Which of 13 crystals of space group Cmcm has a formation energy of -1.490 eV/atom within 0.100 eV/atom? To answer this, the formation energy was calculated candidate by candidate using PBE+U in VASP 6.6.1.

Known values of the mean atomic mass for the candidates are as follows.

<table>
<tr><th>candidate</th><th>mean atomic mass (u)</th></tr>
<tr><td>NaZrNiF7</td><td>31</td></tr>
<tr><td>CsZrNiF7</td><td>42</td></tr>
<tr><td>RbZrNiF7</td><td>37</td></tr>
<tr><td>Eu3Ru2Ge3</td><td>109</td></tr>
<tr><td>Na6CrO5</td><td>22</td></tr>
<tr><td>CsGd2Ag3Se5</td><td>106</td></tr>
<tr><td>Ni2SbAsO6</td><td>41</td></tr>
<tr><td>KZrNiF7</td><td>32</td></tr>
<tr><td>NaVSiO4</td><td>24</td></tr>
<tr><td>Gd2Tl9Ru3</td><td>176</td></tr>
<tr><td>Cs3MnCuO4</td><td>65</td></tr>
<tr><td>Gd2Ga9Ru3</td><td>89</td></tr>
<tr><td>NiWO3F2</td><td>47</td></tr>
</table>

Within crystals of space group Cmcm, earlier results link a higher mean atomic mass to a higher formation energy in most cases. The candidates were chosen on this basis.

First, CsZrNiF7 was calculated. The result is -3.388 eV/atom. This is below the target, so a crystal with a higher mean atomic mass was chosen next: Eu3Ru2Ge3, whose mean atomic mass is 109 u. It gives -0.445 eV/atom. Linear estimate: a mean atomic mass of about 85 u. Nearest remaining candidate: Gd2Ga9Ru3, with 89 u. Result: -0.509 eV/atom. Since the value exceeds the target, NiWO3F2 was taken next because of its lower mean atomic mass of 47 u. The result is -2.199 eV/atom. From a straight line through the previous two results, the target corresponds to a mean atomic mass of about 65 u. Cs3MnCuO4, at 65 u, is nearest among those left. Its result is -1.537 eV/atom. This crystal meets the criterion, and the search stops here.